Calculations with HSE06@PBE in GPAW 26.7.0 are carried out at several settings of pressure in order to determine where the band gap of SrZn2P2 (P-3m1) reaches 1.360 eV, within 0.007 eV. The atomic positions and cell parameters were fixed at the result of a preceding relaxation with PBEsol. Runs can be carried out at 0, 3, 6 and 12 GPa only.

The search begins at 0 GPa, where the result is 1.505 eV. At the extreme setting used first, the computed value is too high. The remaining settings lie on a single side, and 3 GPa is taken next. It gives 1.466 eV.

On a linear estimate from the last two runs, the target lies near 11.2 GPa. The closest setting available is 12 GPa, and the result there is 1.358 eV. This result is within the tolerance, and the search ends after three runs.